This search addresses the pressure at which B8AsPN6 (Pmm2) attains a density of 3.031 g/cm³ (tolerance 0.010 g/cm³), using tblite 0.8.0 at the GFN1-xTB level. The accessible settings were limited to 0, 1.5, 3 and 4.5 GPa, and no intermediate values were considered.

The first run, at 0 GPa, gives 2.831 g/cm³. 1.5 GPa was tried next, because the value so far was too low and pressure raises the density. It gave 2.947 g/cm³. From a straight line through the two most recent results, the target is expected at about 2.6 GPa. At 3 GPa, the nearest available setting, 3.033 g/cm³ is obtained. The target of 3.031 g/cm³ is thus met within the tolerance, and no further runs were required.